Among 9 crystals of three elements, I looked for one with an effective hole mass of 1.00 mₑ, within 0.03 mₑ. I calculated the effective hole mass with r2SCAN in GPAW, one candidate at a time. Before these calculations, the crystal structures were relaxed with rev-vdW-DF2.

The table below lists the minimum direct gap of each candidate, taken from earlier calculations.

| candidate | minimum direct gap (eV) |
|---|---|
| LiPO2 (P4mm) | 1.7 |
| LiSbO2 (P4mm) | 2.0 |
| Ge4TeSe3 (P4mm) | 0.6 |
| Zn2PbTe3 (P3m1) | 1.5 |
| LiBiO2 (P4mm) | 1.9 |
| Y2Ge2Te5 (P-3m1) | 1.0 |
| LiAsO2 (P4mm) | 1.8 |
| W2TeSe3 (Pmn2_1) | 1.2 |
| Ge2SeS (Pmn2_1) | 1.3 |

For crystals of three elements, the earlier data suggest a pattern: the minimum direct gap and the effective hole mass mostly rise together. So when I needed a larger effective hole mass, I looked at candidates with a larger minimum direct gap.

I started with LiBiO2, whose effective hole mass came out as 0.85 mₑ. Too low. I picked LiSbO2 next, with a larger minimum direct gap of 2.0 eV, and obtained 1.00 mₑ. Since this result is within the tolerance, I stopped here. This is the crystal the search was for.